# Search among crystals that contain sulfur for a target effective electron mass

This section searches 12 crystals that contain sulfur for an effective electron mass of 0.444 mₑ, within 0.070 mₑ. Calculations are done individually with SIESTA, using RPBE. All calculations used geometries relaxed beforehand with PBE. Values of band gap for each candidate, from earlier calculations, are listed below.

| candidate | band gap (eV) |
|---|---|
| MnHgS2 (Cm) | 0.9 |
| Li4SnS3O (Cmc2_1) | 1.8 |
| Li4TiS3O (Cmc2_1) | 1.8 |
| Cd2HgSeS2 (P3m1) | 0.5 |
| Li4ZrS3O (Cmc2_1) | 2.6 |
| Mg2ZnCdS4 (P3m1) | 2.2 |
| NaLi2Ga3Se3S3 (P31m) | 1.1 |
| Cd5Se4S (R3m) | 0.8 |
| Na2In2S3 (C2/m) | 1.5 |
| Zr2HfGeS8 (Pmm2) | 0.3 |
| AlGaS3 (C2/m) | 1.4 |
| Mn2SeS (C222) | 1.4 |

Earlier results for crystals that contain sulfur show that those with a larger band gap mostly have a larger effective electron mass. This guides the choice of candidates.

MnHgS2 is calculated first and gives 0.182 mₑ.

Too low. Moving to a larger band gap, the next run is NaLi2Ga3Se3S3 (band gap 1.1 eV), with a result of 0.425 mₑ.

This crystal is the one sought, and the search ends.